The question is which isotropic strain brings the shortest interatomic distance of PbF2 (fluorite) to 2.640 Å, within 0.004 Å. Calculations with PBE in the unnamed plane-wave code answer it. The available settings are -1.21, -1.09, 0 and +1.65 %. No others can be run.

The first run, at 0 %, gives 2.598 Å. The value so far is too low. It is known that stretching the lattice lengthens the bonds. This points to +1.65 %. The run there gave 2.641 Å. This is within the tolerance. The search ends.